Among 13 crystals of space group I-4 we look for a crystal whose formation energy is -2.317 eV/atom to within 0.050 eV/atom. Each candidate is calculated separately with PBE+U, using VASP 6.6.1. The volume per atom of each candidate is known from earlier calculations and is listed below.

```json
[
  {"candidate": "Gd5AgS8", "volume per atom (Å³)": 21.4},
  {"candidate": "TiMnAg2F8", "volume per atom (Å³)": 14.1},
  {"candidate": "K2BaV4O12", "volume per atom (Å³)": 18.7},
  {"candidate": "Na2TiMnF8", "volume per atom (Å³)": 13.0},
  {"candidate": "ZrMnCu2F8", "volume per atom (Å³)": 12.6},
  {"candidate": "RbCr4F13", "volume per atom (Å³)": 14.6},
  {"candidate": "Li2ZrFeF8", "volume per atom (Å³)": 11.1},
  {"candidate": "Rb2CaV4O12", "volume per atom (Å³)": 18.9},
  {"candidate": "Gd2MoGeO8", "volume per atom (Å³)": 12.7},
  {"candidate": "BaV4In2O12", "volume per atom (Å³)": 19.0},
  {"candidate": "V4MnCoO8", "volume per atom (Å³)": 11.4},
  {"candidate": "HfMnCu2F8", "volume per atom (Å³)": 12.5},
  {"candidate": "LiGd5Te8", "volume per atom (Å³)": 29.7}
]
```

Earlier results for crystals of space group I-4 show that those with a larger volume per atom mostly have a higher formation energy. This guides the choice of candidates.

The calculation for Na2TiMnF8, the first candidate, gives a formation energy of -3.256 eV/atom. A candidate with a larger volume per atom should bring the value up. The next one is Gd5AgS8, whose volume per atom is 21.4 Å³, and it gives -2.089 eV/atom. Joining the last two results by a straight line gives a volume per atom of about 19.8 Å³ for the target. Among those left, BaV4In2O12 is closest, at 19.0 Å³, and it gives -2.298 eV/atom. After three runs, BaV4In2O12 is found to meet the target with -2.298 eV/atom.